Here we look for a biaxial strain in the (100) plane that brings the mean nearest-neighbour distance of NiRu2 (P4/nmm) to 2.531 Å. The tolerance is 0.003 Å. The runs use PET-MAD-S 1.6 in UPET 0.3.1. Pick from -2, -1, 0, +1 and +2 %. Those are the only settings we can run.

At 0 %, the first run gives 2.553 Å. The last value was too high. Since stretching a crystal usually moves its atoms apart, the right move is toward -2 %. The result there is 2.511 Å. From the last two runs, a linear estimate puts the target at about -1.0 %. We take -1 %, the closest available. It gives 2.532 Å. This is close enough to the target of 2.531 Å, and we stop after three runs.